The question here is which of 14 crystals that contain bromine has a formation energy of −0.2967 eV/atom, within 0.0700 eV/atom. The formation energy is calculated with MS2 in GPAW 26.7.0, one candidate at a time. The volume per atom of each candidate is known from earlier calculations and is listed below.

| candidate | volume per atom (Å³) |
|---|---|
| CaMgAsBr (Pmm2) | 32.687 |
| CuBr (zinc blende) | 22.665 |
| K3BrCl2 (P-6m2) | 32.736 |
| CuBr (wurtzite) | 22.634 |
| Li3BrCl2 (P-6m2) | 18.081 |
| CuAgBr2 (P-4m2) | 26.104 |
| Na3BrCl2 (P-6m2) | 23.598 |
| Cs4IBr3 (Im-3m) | 43.029 |
| AgBr (rock salt) | 23.930 |
| Cs4I3Br (Im-3m) | 47.452 |
| CuBr (P6_3/mmc) | 21.576 |
| CuBr (Pa-3) | 20.116 |
| Ag3BrCl2 (P-6m2) | 22.419 |
| Na3LiBr4 (P-43m) | 32.058 |

We rely on a trend seen in earlier results for crystals that contain bromine. Those with a larger volume per atom mostly have a lower formation energy. We start with CuBr (P6_3/mmc). Its formation energy is −0.1398 eV/atom. The result lies above the target, so the search moves to a larger volume per atom. Na3BrCl2, at 23.598 Å³, gives −1.8320 eV/atom. From a linear estimate based on the last two results, the target should lie at a volume per atom of roughly 21.763 Å³. We take Ag3BrCl2, whose volume per atom of 22.419 Å³ is nearest, and get −0.3238 eV/atom. This crystal is the one the search was for. It took three runs to find it.